Strain along [001] under uniaxial stress as a route to a target mean nearest-neighbour distance in WSi2 (I4/mmm)

This search looks for the strain along [001] under uniaxial stress at which the mean nearest-neighbour distance of WSi2 (I4/mmm) equals 2.5509 Å, to within 0.0030 Å. All runs are done with PBEsol in GPAW 26.7.0. The available settings are -2, -1, 0, +1 and +2 %, and no others can be run.

At 0 %, the first value is 2.5991 Å. The current result is too high, and stretching a crystal usually moves its atoms apart. The search therefore continues with −2 %, which gives 2.5505 Å. That lies within the tolerance around the target of 2.5509 Å. The search stops here. If one interpolates between the runs, exactly 2.5509 Å falls at about −1.98 %.